## Tuning the lattice parameter c of Ta2NbRu4W (P4mm) through the pressure

For Ta2NbRu4W (P4mm), the goal is a lattice parameter c of 13.826 Å within 0.007 Å, and r2SCAN calculations in VASP are used to find the pressure that achieves it. Runs were possible at 0, 2, 4 and 8 GPa and at no other settings, which limits the question to these points.

A first calculation at 0 GPa gives 13.961 Å.

The value so far was too high. Because pressure usually shortens the lattice parameters, the next run used 4 GPa, which gave 13.892 Å.

A linear estimate from the last two runs points to about 7.8 GPa, so we run at 8 GPa, the closest available setting, and obtain 13.827 Å.

This meets the target of 13.826 Å within the tolerance, and the search stops.